Which of 14 crystals of space group R3m that contain oxygen has a mean nearest-neighbour distance of 2.055 Å, within 0.009 Å? To answer this, PET-MAD-S 1.6 calculations in UPET were run for one candidate at a time.

The candidates and their known mean atomic masses are listed below.

| candidate | mean atomic mass (u) |
|---|---|
| InCuO2 | 53 |
| MgScGaO4 | 29 |
| VWCO | 66 |
| ZnAlInO4 | 39 |
| SiGeSn2O8 | 39 |
| SrSnO2 | 60 |
| CoPdSeO | 65 |
| BaZrO2 | 65 |
| Zn3GaInO6 | 43 |
| KNbO3 | 36 |
| CoPdSO | 53 |
| HfSnPb2O6 | 81 |
| Sr3TiMoO8 | 41 |
| MgAlGaO4 | 26 |

The search drew on earlier results for crystals of space group R3m that contain oxygen, in which a higher mean atomic mass mostly coincided with a larger mean nearest-neighbour distance.

For SiGeSn2O8, the first candidate, the result was 1.699 Å. The result lay below the target. The next candidate, VWCO, had a higher mean atomic mass (66 u) and gave 2.100 Å. Too high. A lower mean atomic mass was sought, and SrSnO2, at 60 u, gave 2.200 Å. SrSnO2 did not follow the rule of thumb: its result moved away from the target. Factors besides the mean atomic mass played a part, and further candidates were calculated. Since the value exceeded the target, Sr3TiMoO8 was chosen for its lower mean atomic mass of 41 u. Its result was 1.935 Å. Too low. A higher mean atomic mass was sought, and InCuO2, at 53 u, gave 2.050 Å. The match was found here, after five runs.